The task is to find the pressure at which ThRh2 (P6_3/mmc) has a density of 13.086 g/cm³, to within 0.030 g/cm³. Calculations with PET-OMat-S, performed in UPET 0.3.1, provide the answer. Calculations can be carried out only at the following settings: 0, 1.5, 3, 4.5 and 6 GPa.

A first calculation is made at 0 GPa. The result is 12.570 g/cm³. The value obtained so far is too low. Since pressure raises the density, the next run uses 3 GPa, which gives 12.837 g/cm³. The last two runs suggest, by a linear estimate, a setting of about 5.8 GPa. The closest one available is 6 GPa, and it yields 13.076 g/cm³. Since this is within the tolerance, the search is complete.

A complete list of the runs, given in the order in which they were performed, appears in the table below.

```
pressure (GPa)	density (g/cm³)
0	12.570
3	12.837
6	13.076
```